For BaS (rock salt), the band gap depends on the pressure. The aim is a band gap of 2.29 eV, within 0.01 eV. We calculate it with PBE in the unnamed plane-wave code. Calculations are available only at the following settings: -2, -1, 0, 0.3, 0.7, 1.5, 3, 5, 7.5 and 10 GPa.

At 10 GPa, the starting point, the value is 1.91 eV. The value from the first run is too low. That run used the outermost setting, so nothing lies further in that direction. We therefore turn to 1.5 GPa, and obtain 2.18 eV. A straight line through the two latest results suggests about −1.96 GPa. Since −2 GPa is the nearest setting, we run there. It gives 2.30 eV. The target of 2.29 eV is thus met. The search required three runs.

The runs described so far are gathered in the table below, in their original order.

| pressure (GPa) | band gap (eV) |
|---|---|
| 10 | 1.91 |
| 1.5 | 2.18 |
| −2 | 2.30 |